**Screening of crystals of the WC type for a given Debye temperature**

We ask which of 11 crystals of the WC type has a Debye temperature of 382 K, within 20 K. We compute the Debye temperature for one candidate at a time with SevenNet-l3i5 in SevenNet.

For each candidate, the volume per atom is known from previous calculations. These values are shown below.

```
candidate  volume per atom (Å³)
NbP                       16.07
CoRh                      12.55
MoN                       10.29
TiN                        9.91
AgMo                      16.63
ZrHf                      23.02
AuPt                      16.86
AlP                       16.65
CuRh                      13.30
LiPd                      14.24
CoCu                      11.43
```

Earlier results for crystals of the WC type show that a larger volume per atom mostly goes with a lower Debye temperature. This trend guides the choice of candidates.

Our first candidate, LiPd, yields 277 K.

The value lies below the target, so we move to a smaller volume per atom. CoRh has 12.55 Å³ and gives 377 K.

This lies within the tolerance, so this crystal is the one looked for.